We want to find the isotropic strain at which TiC (rock salt) has a shortest interatomic distance of 2.140 Å, give or take 0.005 Å. To find it, we run r2SCAN in the unnamed plane-wave code. The set of possible runs is limited to -1.19, 0, +2.86 and +3.02 %.

The first run, at 0 %, gives 2.164 Å. The value so far is too high. We know that stretching the lattice lengthens the bonds, so the next setting should lie on the side that corrects this. That points to −1.19 %, which gives 2.138 Å.

Since this is within the tolerance of the target value, there is no need for another run. For exactly 2.140 Å, interpolation between the runs gives a setting of about −1.098 %.